The aim is to find the biaxial strain in the (0001) plane at which Co3Ru (R-3m) has a mean nearest-neighbour distance of 2.4408 Å, within 0.0009 Å. Method: PBEsol in VASP 6.6.1. Runs are possible only at the following settings: -3, -2, -1 and 0 %.

The search starts at 0 %, with a result of 2.4597 Å. −2 % comes next, because stretching a crystal usually moves its atoms apart and the value so far is too high. It gives 2.4474 Å. A straight line through the two latest runs points to about −3.1 %. The run at −3 %, closest to it, gives 2.4411 Å. This meets the target of 2.4408 Å within the tolerance, and the search ends after three runs.